Tuning the volume per atom of TiSiGe (F222) by share of Ti replaced by Zr

At which share of Ti replaced by Zr does TiSiGe (F222) have a volume per atom of 16.362 Å³, to within 0.100 Å³? We address this with PBEsol calculations in the unnamed code. Runs were possible only at the settings 0, 25, 50, 75 and 100 %.

The first run, at 50 %, gives 15.839 Å³. The target is higher than this. A second point at 25 % is taken to find the direction. It returns 15.233 Å³. A linear estimate from the last two points puts the target near 72 %. We run at 75 %, the closest setting available. The result is 16.363 Å³. The tolerance is met, and the search stops after three runs.

The runs described above are summarised here in the order in which they were performed.

| share replaced (%) | volume per atom (Å³) |
|---|---|
| 50 | 15.839 |
| 25 | 15.233 |
| 75 | 16.363 |